This section follows a search for the biaxial strain in the (001) plane that brings the isotopically pure lattice thermal conductivity at 300 K of InP (zinc blende) to 65.69 W/(m K), with a tolerance of 0.20 W/(m K), based on PET-OMat-S+D3(BJ) runs in UPET 0.3.1. Runs are available at -1.5, -0.75, 0, +0.75 and +1.5 % and at no other settings, which means the setting in question can only be one of these.

The initial run is made at +0.75 % and gives 67.97 W/(m K). This is too high, and since one run alone does not show which way to go, a second run is made at 0 %, giving 66.93 W/(m K). A linear estimate from the last two results places the target near -0.89 %. The closest setting available is -0.75 %, where the value is 65.70 W/(m K). The result is within the tolerance of the target, which concludes the search.

The table below lists every run described above, in the order in which it was carried out.

```
strain (%)	lattice thermal conductivity at 300 K, single isotopes (W/(m K))
0.75	67.97
0	66.93
-0.75	65.70
```